## Finding the biaxial strain in the (100) plane that gives Ru2Si (Pnma) the wanted mean nearest-neighbour distance

At what biaxial strain in the (100) plane does Ru2Si (Pnma) reach a mean nearest-neighbour distance of 2.4199 Å, within 0.0020 Å? To find out, I run calculations with PBEsol in the unnamed code. Runs are possible only at the following settings: -1, 0, +1 and +2 %.

First run: at 0 %, the value is 2.4371 Å. So far the result is too high. It is known that stretching a crystal usually moves its atoms apart. That points to -1 % as the next setting, and it gives 2.4209 Å. That is close enough to the target of 2.4199 Å, and the search stops after two runs.